# Memo: which of the crystals that contain silicon meets the wanted minimum direct gap

Goal: among 12 crystals that contain silicon, find one with a minimum direct gap of 5.8 eV within 0.2 eV. The minimum direct gap is computed with LAK in VASP for one candidate after another. Structural relaxation was done separately, with PBE, before the calculations reported here. The mean atomic mass of each candidate is known in advance, as listed here.

| candidate | structure | mean atomic mass (u) |
|---|---|---|
| Ru4SiGe3 | R3 | 81 |
| Mg4SiGeO8 | P3m1 | 23 |
| Si2GeSn | P-4m2 | 62 |
| Si5SnC6 | P3m1 | 28 |
| Si2GePbN4O2 | P1 | 42 |
| SiGe | R-3m | 50 |
| LuInSi2O7 | C2 | 42 |
| ZnSiO3 | C2/m | 28 |
| SiGeO4 | C222_1 | 27 |
| ZrSi4Ge5 | R3m | 57 |
| SiO2 | P2_13 | 20 |
| LuYSi2O7 | C2 | 39 |

Earlier results for crystals that contain silicon show that those with a higher mean atomic mass mostly have a smaller minimum direct gap. This relation guides the choice among the candidates.

I began with Si2GeSn. Its minimum direct gap comes out as 0.8 eV. Below the target, so next comes SiO2, whose mean atomic mass is lower at 20 u. It gives 5.8 eV. This crystal meets the criterion, so I stopped after two runs.